The task is to find which of 13 crystals of space group P-3m1 that contain sulfur has a longitudinal speed of sound of 4.61 km/s, within 0.06 km/s. We shall calculate the longitudinal speed of sound with PET-OMat-S in UPET, taking one candidate after another. We can make use of the mean atomic mass, which is known for every candidate and given in this table.

\begin{tabular}{lr}
\hline
candidate & mean atomic mass (u) \\
\hline
Sr2MgS3 & 49 \\
GeSn2S3 & 68 \\
MgPb2S3 & 89 \\
Zn2SnS3 & 58 \\
Cd2SnS3 & 73 \\
Nb2AlAsS4 & 52 \\
Ca3SeS2 & 44 \\
MgPb2Se2S & 105 \\
Ba3SeS2 & 93 \\
Ge3SeS2 & 60 \\
Sr3SeS2 & 68 \\
La2TeS2 & 94 \\
Cu4AgS4 & 54 \\
\hline
\end{tabular}

In earlier results for crystals of space group P-3m1 that contain sulfur, the mean atomic mass and the longitudinal speed of sound mostly move in opposite directions, with a higher mean atomic mass going with a lower longitudinal speed of sound. This tells us which candidate to pick.

We start with Ca3SeS2, whose longitudinal speed of sound comes out as 5.84 km/s. That is too high, so we pick a crystal with a higher mean atomic mass: Cd2SnS3, whose mean atomic mass is 73 u. It gives 4.23 km/s. The result is below the target, so the next candidate should have a lower mean atomic mass. We choose Ge3SeS2, with 60 u, and get 4.66 km/s. This is close enough, so this crystal is our answer after three runs.